The question is which biaxial strain in the (001) plane gives LuFe2O4 (C2/m) a density of 6.902 g/cm³, allowing a deviation of 0.008 g/cm³. I answer it with VASP 6.6.1, at the PBE level. I can only run calculations at the following settings: -2, -1, 0, +1 and +2 %.

I start at 0 % and obtain 6.829 g/cm³. So far the result is too low. It is known that stretching a crystal usually lowers its density. This points me to -2 %, and that run gives 6.900 g/cm³. This is within the tolerance, so I stop here.